**Picking one of the crystals that contain germanium by its maximum zone-centre phonon frequency without LO shift**

The goal is a maximum zone-centre phonon frequency without LO shift of 524.6 cm⁻¹, within 10.0 cm⁻¹. The candidates are 11 crystals that contain germanium. We calculate them one after the other with PET-OMat-S, using UPET.

The table below shows the volume per atom for each candidate. These values come from earlier calculations.

| candidate | structure | volume per atom (Å³) |
|---|---|---|
| Cs2GePbCl6 | P4/mmm | 34.328 |
| Rb2PtGe2 | P-3m1 | 43.352 |
| Au2GeS3 | Imm2 | 22.629 |
| Pd2Pt4Si2Ge | Immm | 16.157 |
| Si3Ge5Pb3C | P3m1 | 24.948 |
| Hf2WGeO8 | P2 | 14.261 |
| Ru4GeSn | P-6 | 15.787 |
| Zr2Ti2Si3Ge | Pm | 16.759 |
| YNi2GeB2 | I4/mmm | 13.350 |
| CdGeAs2 | I-42d | 26.420 |
| KSrAl7Ge | P4mm | 22.496 |

Earlier results for crystals that contain germanium show a pattern. Those with a larger volume per atom mostly have a lower maximum zone-centre phonon frequency without LO shift. This guides our choice. First we calculate Si3Ge5Pb3C. Its maximum zone-centre phonon frequency without LO shift is 441.2 cm⁻¹. The result is too low, so we go to a smaller volume per atom. The next candidate is KSrAl7Ge (volume per atom 22.496 Å³). We get 345.9 cm⁻¹. The result for KSrAl7Ge moved away from the target. This goes against the rule of thumb. So the volume per atom is not all that counts. We continue the search. As the result lies below the target, YNi2GeB2 is chosen next for its smaller volume per atom of 13.350 Å³. It yields 522.4 cm⁻¹. This is the crystal we were looking for.